AlGaInAs3 (Pm): adjusting share of As replaced by Sb to reach a required mean nearest-neighbour distance

We seek the share of As replaced by Sb for which the calculated mean nearest-neighbour distance of AlGaInAs3 (Pm) equals 2.53 Å within 0.01 Å. All runs use r2SCAN in VASP. Runs can be carried out at 0, 33.3, 66.7, 83.3 and 100 %, and at no other setting.

At 83.3 %, the starting point, the result is 2.63 Å. With the value above the target and no trend yet known, the next run is at 100 %. It yields 2.69 Å. A straight line through the last two points puts the target near 55 %. We run at 66.7 %, the nearest available setting, and obtain 2.59 Å. A straight line through the last two runs reaches the target at about 47 %. The nearest available setting is 33.3 %, which gives 2.53 Å. The target is reached within the tolerance after four runs, and the search ends here.

For reference, the runs described so far are listed below in chronological order.

```
share replaced (%)	mean nearest-neighbour distance (Å)
83.3	2.63
100	2.69
66.7	2.59
33.3	2.53
```